This search identifies, among 9 crystals that contain zirconium, a crystal whose volume per atom equals 11.72 Å³ within 0.30 Å³, calculating one candidate at a time (MS2, GPAW).

For guidance, the mean atomic mass of each candidate is listed:

```
candidate              mean atomic mass (u)
Zr3Al3Cu2Pd (P-62m)                      65
ZrO2 (fluorite)                          41
ZrRhAs (half-Heusler)                    90
ZrNb2PdSi4 (Pm)                          62
ZrNiSn (half-Heusler)                    90
ZrHfSe4 (I-4m2)                          98
ZrGeO4 (P-4m2)                           38
Zr3Cu (Cu3Au type)                       84
Zr3Al3Cu2Pt (P-62m)                      75
```

Among crystals that contain zirconium, a higher mean atomic mass has mostly gone with a larger volume per atom in earlier results, and this guides the search. For Zr3Al3Cu2Pt, the first candidate, the volume per atom is 16.78 Å³. Since the value lies above the target, we turn to ZrNb2PdSi4, whose mean atomic mass is lower at 62 u. It gives 15.98 Å³. The result exceeds the target. Next is ZrO2, with a lower mean atomic mass of 41 u, which yields 10.88 Å³. The search ends without a match. The results so far and the guiding rule place the wanted mean atomic mass between 41 u and 62 u, but no untried candidate falls in this interval. The closest result is that of ZrO2, at 10.88 Å³.